At what biaxial strain in the (0001) plane does the mean nearest-neighbour distance of Ti2CN (R-3m) reach 2.144 Å, within 0.002 Å? Calculations with PBEsol in VASP are used to answer this. Calculations are available only at 0, +1, +2 and +3 %.

A first calculation at 0 % gives 2.123 Å. It is known that stretching a crystal usually moves its atoms apart. With the value so far too low, the search moves to +1 %, which yields 2.133 Å. A straight line through the last two runs reaches the target at about +2.1 %. The nearest available setting is +2 %, which gives 2.144 Å. This meets the target of 2.144 Å within the tolerance, and no further runs are needed.